**Finding a wanted electron affinity among sheets that contain sulfur**

The task is to identify, from 15 sheets that contain sulfur, a crystal whose electron affinity equals 5.45 eV within 0.07 eV. I proceed candidate by candidate, calculating the electron affinity with HSE03 in VASP 6.6.1. The crystal structures used here had previously been relaxed with PBE+D3(BJ). The following table summarises the band gap of each candidate, taken from calculations carried out earlier.

```
candidate                    form  band gap (eV)
GaInSeS                  4 layers          1.441
WS2                  single layer          2.259
Al2SeS               single layer          2.664
PtS2                     3 layers          0.955
InS                  single layer          2.624
GeSeS                    2 layers          0.338
Bi2S3                    2 layers          1.146
GeSnSe2S2                2 layers          0.728
MoS2       turned 180°, S over Mo          1.639
Hf2TiS6                  2 layers          1.111
SnS2                     4 layers          2.047
Hf2TiSnS8            single layer          1.286
HfSeS                    2 layers          1.167
TiS2                 single layer          0.414
Sb2S3                    2 layers          1.493
```

For sheets that contain sulfur, previous results indicate that the electron affinity is mostly smaller when the band gap is larger. This tells me which candidate to take next. The first candidate is TiS2, with an electron affinity of 5.55 eV. Too high. The next choice is therefore GeSnSe2S2, with a larger band gap of 0.728 eV. Its result is 5.42 eV. This crystal is the one sought, and two runs were enough to find it.